**Determination of the pressure that gives BaZrAl2O6 (P4/mmm) the required lattice parameter a**

This section describes a search for the pressure that brings the lattice parameter a of BaZrAl2O6 (P4/mmm) to 3.7173 Å, within 0.0030 Å. All runs use PBEsol in VASP 6.6.1. Calculations are available only at the following settings: 0, 2.5, 5 and 10 GPa.

At 0 GPa, the starting point, the calculation returns 3.7441 Å.

With the value too high, the relation that pressure usually shortens the lattice parameters determines the side on which to continue. The run at 5 GPa returns 3.7162 Å. This result is within the tolerance, and the search ends after two runs.